For AlIn2Sb2P (C2/m), the pressure is varied until the lattice parameter b reaches 5.7890 Å within 0.0100 Å. All runs use PBE in VASP 6.6.1. Runs are available only at the following settings: 0, 2, 4 and 6 GPa.

The first run, at 0 GPa, gives 5.8792 Å.

The current value is too high. Since pressure usually shortens the lattice parameters, the next run uses 2 GPa, which gives 5.7897 Å. With this result inside the tolerance, the workflow finishes after two runs.